Which biaxial strain in the (001) plane gives Ta3NbO10 (Cm) a band gap of 2.25 eV, to within 0.02 eV? Calculations with PBEsol in GPAW are used to find out. Consider only -1.6, -0.8, 0, +0.8 and +1.6 %, since runs at any other setting are not possible here.

The first run, at 0 %, gives 1.87 eV. The first value lies below the target. A second run at −0.8 % is needed to find the direction, and it yields 2.14 eV. The value moved toward the target but did not reach it, so we continue to −1.6 %. The result is 2.24 eV. This meets the target of 2.25 eV within the tolerance. The search ends after three runs.

For reference, every run is collected in the following table, in order of execution.

| strain (%) | band gap (eV) |
|---|---|
| 0 | 1.87 |
| −0.8 | 2.14 |
| −1.6 | 2.24 |